## Tuning the volume per atom of Al2SeS (P-6m2) by biaxial strain in the (0001) plane

The aim is to find the biaxial strain in the (0001) plane that brings the volume per atom of Al2SeS (P-6m2) to 21.0 Å³, to within 0.1 Å³. Each run is a calculation with PET-OMAD-S+D3(BJ) in UPET 0.3.1. Calculations are available only at -3.6, -2.4, -1.2 and 0 %.

The calculation at 0 %, the first in the series, gives 21.8 Å³.

So far the value is too high. It is known that stretching a crystal usually gives it more volume, and this points to -2.4 % as the next setting. The calculation there gives 21.0 Å³. The result is within the tolerance, and with that the search is complete after two runs.